Among 15 crystals of three elements we look for a crystal whose mean nearest-neighbour distance is 2.301 Å to within 0.050 Å. Each candidate is calculated separately with PBEsol, using Quantum ESPRESSO. The following table gives the known mean atomic mass of every candidate.

| candidate | mean atomic mass (u) |
|---|---|
| LiTi2N3 (Cmcm) | 24 |
| LaAuO2 (Pnnm) | 92 |
| SiGeO4 (P312) | 27 |
| ZrSnSe4 (P-4m2) | 88 |
| CoNiSi4 (C2/m) | 38 |
| NbCrN (P4/nmm) | 53 |
| CsLi2Cl3 (Cmcm) | 42 |
| YNi4B (P6/mmm) | 56 |
| Sc3AlN4 (Imm2) | 27 |
| Zr2Ti3Nb (P-6m2) | 70 |
| ScAl2Sb3 (P-6m2) | 77 |
| Cs3RbI4 (Pm-3m) | 124 |
| Sr2PI (R-3m) | 83 |
| Mg4ZnO5 (I4/mmm) | 24 |
| SrCa3Te4 (Pm-3m) | 90 |

For crystals of three elements, earlier results indicate that a higher mean atomic mass mostly goes with a larger mean nearest-neighbour distance. The search uses this relation.

The calculation for Zr2Ti3Nb, the first candidate, gives a mean nearest-neighbour distance of 2.773 Å. A candidate with a lower mean atomic mass should bring the value down. The next one is CsLi2Cl3, whose mean atomic mass is 42 u, and it gives 2.509 Å. The value is too high. Moving to a lower mean atomic mass, we calculate SiGeO4, whose mean atomic mass is 27 u, and obtain 1.647 Å. Joining the last two results by a straight line gives a mean atomic mass of about 38 u for the target. Among those left, CoNiSi4 is closest, at 38 u, and it gives 2.292 Å. Since this value is within the tolerance of the target, the crystal is the one sought, found after four runs.